Search among crystals that contain yttrium for a target density

Among 11 crystals that contain yttrium, a density of 2.01 g/cm³ (tolerance 0.10 g/cm³) is sought. Each candidate is calculated in turn with PBE using ABINIT 10.8.3. The following table gives the known mean atomic mass of every candidate.

```
candidate         mean atomic mass (u)
YInN2 (R-3m)                     57.94
YSc2InN4 (P4mm)                  43.71
LuYAuOs (F-43m)                 162.77
Y3Cu2Au (P-3m1)                  98.46
Y2AsPO8 (I-4m2)                  34.31
Y2MgAg2Sn (P3m1)                 89.43
YN (P6_3/mmc)                    51.46
YTaO4 (C2/c)                     55.64
YAgO2 (R-3m)                     57.19
YH3 (ReO3 type)                  22.98
Y2Te2O (P-6m2)                   89.80
```

Earlier results for crystals that contain yttrium show that those with a higher mean atomic mass mostly have a higher density. This guides the choice.

First calculated: YTaO4, at 7.37 g/cm³.

To bring the value down, YH3 is taken next, with a lower mean atomic mass of 22.98 u. It gives 1.98 g/cm³.

This is the crystal that was looked for, after two runs.